**Finding the pressure that gives Re (hcp) a set volume per atom**

Using optB88-vdW in Quantum ESPRESSO, we searched for the pressure giving a volume per atom of 14.84 Å³ for Re (hcp), to within 0.02 Å³. The search was limited to the settings for which runs were possible, namely 0, 2.5, 5 and 10 GPa.

The search began at 0 GPa, with a result of 14.95 Å³.

The value was too high. Since pressure lowers the volume per atom, the next run used 5 GPa, which gave 14.75 Å³.

A linear estimate from the last two runs put the target near 2.7 GPa, so we ran at 2.5 GPa, the closest setting available. It gave 14.85 Å³.

It was within the tolerance, so the search stopped there.